Identification of a crystal with a given electron affinity among films with (110) faces

It was to be determined which of 10 films with (110) faces has an electron affinity of 4.443 eV within 0.090 eV. Candidates were calculated one after the other using Quantum ESPRESSO 7.5 at the PBE level. The calculations were based on structures relaxed in advance with PBEsol.

From earlier calculations, the following values of band gap are available for the candidates.

```
candidate          crystal structure                     film  band gap (eV)
Sc3AlInN5(110)                  I4mm                    8.9 Å          0.860
CdO(110)                 zinc blende                    9.0 Å          0.511
AlAs(110)                          –  14 Å, As at the surface          0.815
Si(110)                      diamond          3.8 Å, H-capped          2.139
Al7Sb2As5(110)                     –  14 Å, Sb at the surface          0.281
HfSiO4(110)                 I4_1/amd                    9.3 Å          4.585
BaO(110)                   rock salt                   11.7 Å          1.549
Na2Mg2SbAs(110)                 Pmma                    9.0 Å          0.911
InN(110)                 zinc blende                   10.6 Å          0.430
Zr3Sn3Te2S10(110)                  –   8 Å, Te at the surface          0.312
```

The selection is guided by earlier results for films with (110) faces, in which a larger band gap mostly went with a smaller electron affinity.

The calculations began with Sc3AlInN5(110), whose electron affinity came out as 2.956 eV.

Since the last result was too low, a candidate with a smaller band gap was taken. For Al7Sb2As5(110) (0.281 eV), 4.421 eV was obtained.

This crystal is therefore the one that was sought, and the search is ended.